I am searching for the share of N replaced by As that brings the effective electron mass of AlN (wurtzite) to 0.20 mₑ, within 0.01 mₑ. Each run is an LDA calculation in CP2K 2026.2. I used structures relaxed beforehand with r2SCAN. Runs are possible at 0, 16.7, 50 and 83.3 % and at no other setting.

Run 1 at 16.7 %: 0.28 mₑ. Above target. One run is not enough to choose a direction, so next is 50 %, giving 0.20 mₑ. Good enough: the result is within tolerance, and I made two runs in total.